Which of 11 crystals that contain oxygen has a density of 6.3 g/cm³, to within 0.3 g/cm³? I answer it with RPBE+D3(BJ) in VASP, one candidate after another. Each candidate's mean atomic mass, already known beforehand, is in the table below.

| candidate | mean atomic mass (u) |
|---|---|
| BaTiO3 (cubic perovskite) | 46.64 |
| Cu2O (Pn-3m) | 47.70 |
| BPO4 (I-4) | 17.63 |
| FeO (rock salt) | 35.92 |
| MnO2 (P-3m1) | 28.98 |
| Fe2O3 (R-3c) | 31.94 |
| BaZrO3 (cubic perovskite) | 55.31 |
| HfO2 (P4_2/nmc) | 70.16 |
| CuO (WC type) | 39.77 |
| MgO (rock salt) | 20.15 |
| HfO2 (fluorite) | 70.16 |

For crystals that contain oxygen, earlier results show the mean atomic mass and the density mostly rising together. I use this to pick the next candidate. For HfO2 (fluorite), the first candidate, the density comes out at 11.5 g/cm³. The value is too high. Next is FeO, with a lower mean atomic mass of 35.92 u, and it gives 6.3 g/cm³. This meets the target 6.3 g/cm³ within the tolerance, and the search ends with this crystal.